Searching crystals that contain scandium for a target Debye temperature

Which of 14 crystals that contain scandium has a Debye temperature of 877.28 K, within 20.00 K? Debye temperature is calculated one candidate at a time with PET-MAD-S 1.6 in UPET 0.3.1. Candidates and their known mean atomic mass:

```
candidate              mean atomic mass (u)
ScAlIn2N4 (I-42m)                     44.70
Sc3AlGa2N6 (P3m1)                     32.11
ScTiIr4 (F-43m)                      143.62
YSc2N3 (P4/mmm)                       36.81
YSc4N5 (Immm)                         33.88
LaScAlN3 (P3m1)                       42.14
Sc3AlN4 (I4/mmm)                      27.23
Y2Sc5InN8 (P4/mmm)                    39.34
Na3Sc3Ag6AsP5 (P3)                    60.05
ScHfB2 (Pmc2_1)                       61.27
CsRbNaScF6 (P4_2/mmc)                 40.03
Sc5GaN6 (P-6m2)                       31.55
YScInN3 (I4mm)                        48.45
Sc2AlGaN4 (I4/mmm)                    30.33
```

The choice is guided by earlier results for crystals that contain scandium: where the mean atomic mass is higher, the Debye temperature is mostly lower. The first candidate, ScTiIr4, gives 332.42 K. The result is too low, so Na3Sc3Ag6AsP5 follows, its mean atomic mass lower at 60.05 u. Result 322.08 K. Against the rule of thumb, Na3Sc3Ag6AsP5 lies further from the target. Mean atomic mass is not the whole story. Continuing. As the value falls short of the target, a crystal with a lower mean atomic mass is chosen next. This is Sc3AlN4, at 27.23 u, and the result is 942.83 K. By a straight line through the last two points, the target lies near 30.70 u in mean atomic mass. Sc2AlGaN4 (30.33 u) is nearest and gives 865.31 K. This crystal lies within tolerance of the target, and the search is complete.